Screening crystals that contain ruthenium for transverse speed of sound

Exercise: which of 9 crystals that contain ruthenium has a transverse speed of sound of 3.610 km/s, within 0.060 km/s? The transverse speed of sound is calculated one candidate at a time with PBE in Quantum ESPRESSO.

The mean atomic mass is already known for each candidate:

```
candidate          mean atomic mass (u)
ZrRu (CsCl type)                     96
RuAs2 (Pnnm)                         84
LiIn2Ru (Heusler)                    84
RuSb2 (Pnnm)                        115
Hf2NiRu (Heusler)                   129
TiRu (CsCl type)                     74
ScRu3C (Pm-3m)                       72
HfRu (CsCl type)                    140
Al2NiRu (P4/mmm)                     53
```

In earlier results for crystals that contain ruthenium, crystals with a higher mean atomic mass mostly have a lower transverse speed of sound. This rule, which applies to crystals that contain ruthenium, directs the search.

1. The first candidate is HfRu. Its transverse speed of sound comes out as 2.685 km/s.
2. The result falls short of the target. We therefore choose ZrRu, whose mean atomic mass is lower (96 u), and obtain 2.955 km/s.
3. The result is below target, so a lower mean atomic mass is called for. ScRu3C has 72 u and comes out at 3.997 km/s.
4. The result exceeds the target. We therefore choose RuAs2, whose mean atomic mass is higher (84 u), and obtain 3.623 km/s.

This is the required crystal. The search took four runs.